Runs with PET-MAD-S 1.6 in UPET are used to find the biaxial strain in the (11-20) plane at which HfMn2 (P6_3/mmc) has a volume per atom of 13.846 Å³, to within 0.020 Å³. Calculations are available only at the following settings: -2, -1, 0, +1 and +2 %.

The first run, at 0 %, gives 13.755 Å³. Because stretching a crystal usually gives it more volume, a value that is too low points the search towards +1 %, where the result is 13.854 Å³. The result agrees with the target of 13.846 Å³ within the tolerance, so the search stops here.